### Screening crystals that contain europium by elastic constant C33

This search goes through 12 crystals that contain europium to find one with an elastic constant C33 of 77.12 GPa within 5.00 GPa. Candidates are calculated one by one using SevenNet-l3i5 in SevenNet. We start from the formation energy of each candidate, which earlier calculations provide. The table shows the values.

```
candidate            formation energy (eV/atom)
EuAgO2 (R-3m)                           -1.7815
NaEuTl2 (P4/mmm)                        -0.2685
NaEuZn2 (P4/mmm)                        -0.0642
EuSiN2 (P3m1)                           -0.6810
EuAl9NiPd (P-6m2)                       -0.4198
NaEuCd2 (P4/mmm)                        -0.1853
Eu3In2O5F2 (I4/mmm)                     -2.4442
Eu2TeS (P4/mmm)                         -1.8221
LiEuO2 (R-3m)                           -2.3037
EuPd2AsP (P4mm)                         -0.8601
EuAl9CoPd (P-6m2)                       -0.4416
Eu2Sc2As2C (P-6m2)                      -0.6620
```

Among crystals that contain europium, a higher formation energy mostly goes with a lower elastic constant C33, according to earlier results. That helps us decide which candidate to try.

For EuSiN2, the first crystal we try, the result is 159.64 GPa. We are above the target. The next crystal, NaEuZn2, has a higher formation energy (-0.0642 eV/atom) and gives 28.00 GPa. From a straight line through the last two results, the target should sit at a formation energy of about -0.2944 eV/atom. NaEuTl2, with -0.2685 eV/atom, is the nearest remaining candidate and gives 34.10 GPa. Too low. We pick Eu2Sc2As2C, whose formation energy is lower at -0.6620 eV/atom, and obtain 136.02 GPa. The last two results give a linear estimate of about -0.4346 eV/atom for the formation energy. Of the crystals still left, EuAl9CoPd is closest at -0.4416 eV/atom. Its result is 101.64 GPa. That is too high, so we move to a crystal with a higher formation energy: EuAl9NiPd, at -0.4198 eV/atom. It gives 98.91 GPa. The search stops here with no hit. Judging from the results and the selection rule, the formation energy of the wanted crystal should lie between -0.4198 eV/atom and -0.2685 eV/atom, and no candidate left on the list has a formation energy in that window. For reference, the nearest value came from EuAl9NiPd: 98.91 GPa.